Here we look for the biaxial strain in the (0001) plane at which the strain normal to the plane of GeSn (R3m) equals -0.857 %, within 0.090 %, based on PBEsol calculations in VASP 6.6.1. Runs are available only at the following settings: -1.6, -0.8, +0.8 and +1.6 %.

The first calculation is done at -1.6 % and comes out at 0.952 %. So far the result is too high. It is known that a crystal that is stretched in a plane usually gets thinner across it, which points the search toward -0.8 %. That run gives 0.472 %.

A linear estimate based on the last two runs suggests +1.41 %. Since +1.6 % is the nearest setting available, that is where the next run goes. It gives -0.909 %. With -0.909 % at +1.6 %, the target of -0.857 % is met, after three runs in total.

The following table gathers every run described so far, listed in the order they were done.

| strain (%) | normal strain (%) |
|---|---|
| -1.6 | 0.952 |
| -0.8 | 0.472 |
| 1.6 | -0.909 |